Finding the share of Ge replaced by Si that gives Ge5Sn3 (Cm) a chosen density

Using PBE in VASP, I searched for the share of Ge replaced by Si at which Ge5Sn3 (Cm) has a density of 4.95 g/cm³, within 0.09 g/cm³. Only the settings 0, 40, 60, 80 and 100 % are open to calculation here.

My first run was at 100 %, and the result is 4.01 g/cm³. The first run was at an extreme setting and gave a value that was too low. Only settings on one side of it remain, so I continued with 80 %, which gives 4.28 g/cm³.

A straight line through the last two runs reaches the target at about 30 %. The nearest setting available is 40 %, which gives 4.78 g/cm³. The last step went the right way but not far enough, so I ran 0 %, further on. It gives 5.23 g/cm³. The target of 4.95 g/cm³ lies between the results for 0 % and 40 %, two neighbouring settings, but neither result is within the tolerance. The closer of the two is 40 %, with 4.78 g/cm³. A straight line between the two results reaches 4.95 g/cm³ at about 25 %.